**How strain along [0001] under uniaxial stress controls the volume per atom of Al2Ga2Sb3As (R3m)**

We look for the strain along [0001] under uniaxial stress that gives Al2Ga2Sb3As (R3m) a volume per atom of 27.13 Å³, to within 0.02 Å³. Each run is an r2SCAN calculation in the unnamed plane-wave code. We may pick from -2.25, -1.5, -0.75 and 0 %. No other setting can be run.

The search begins at 0 %, with a result of 27.49 Å³.

Our value is too high. Because stretching a crystal usually gives it more volume, the search moves toward -0.75 %. That run gives 27.37 Å³.

By a straight line through the last two points, the target lies at about -2.25 %. The run at -2.25 %, the nearest setting, gives 27.12 Å³.

The result matches 27.13 Å³ within the tolerance. We stop here.